Calculations with r2SCAN in the unnamed code are used to find the thickness of a film with (110) faces that brings the density of states near the Fermi level of LaAs (rock salt) to 0.24 states/eV per atom, within 0.02 states/eV per atom. Calculations can be done at 6.6, 11, 15.3 and 19.7 Å and at no other setting.

A first calculation at 19.7 Å yields 0.13 states/eV per atom.
A value that is too low at the outermost setting leaves a single direction open. The search therefore continues with 11 Å and obtains 0.25 states/eV per atom.
This agrees with 0.24 states/eV per atom to within the tolerance, and the search is complete.